Locating a specified effective electron mass among crystals of three elements

Among 9 crystals of three elements, the search looks for one with an effective electron mass of 0.42 mₑ, within 0.02 mₑ. Each candidate is calculated separately with PBEsol in FLEUR. The crystal structures were relaxed beforehand with a different method, PBE. The table below collects the minimum direct gap of all candidates, as obtained in earlier calculations.

```
candidate         structure  minimum direct gap (eV)
Bi2SeO2              I4/mmm                     1.26
Al3Sb2As               P3m1                     0.30
BaTiO3     cubic perovskite                     1.84
AlInO3                  R3c                     2.21
Sr2NF                  R-3m                     1.47
Sc4In3N7               C2/m                     1.66
Na4LiF5              I4/mmm                     5.98
MgSiO3                  R3c                     5.10
SnSiO4                 Cmmm                     1.74
```

The choice of candidate follows a trend from earlier results for crystals of three elements: where the minimum direct gap is larger, the effective electron mass is mostly larger as well.

The first candidate is Na4LiF5, with an effective electron mass of 0.62 mₑ. Since the value is above the target, a crystal with a smaller minimum direct gap is chosen next. This is MgSiO3, at 5.10 eV, and it gives 0.42 mₑ. The value meets the target 0.42 mₑ within the tolerance, so this crystal is the result of the search.